**Finding the biaxial strain in the (001) plane that gives TiO2 (I4_1/amd) a desired mean nearest-neighbour distance**

Calculations with PET-MAD-S 1.6+D3(BJ) in UPET are used to determine the biaxial strain in the (001) plane at which TiO2 (I4_1/amd) reaches a mean nearest-neighbour distance of 1.9545 Å, allowing a deviation of 0.0030 Å. Calculations are available only at -2, -1, 0, +1 and +2 %, so the answer can be given only in terms of these settings.

At 0 %, the initial run produces 1.9286 Å.

The value obtained so far is too low, and since stretching a crystal usually moves its atoms apart, the next run was placed at +1 %, which gave 1.9429 Å.

A linear estimate from the two latest runs gives about +1.8 % for the target, and the nearest available setting, +2 %, produces 1.9544 Å.

No further calculation is required, as this result already lies within the tolerance.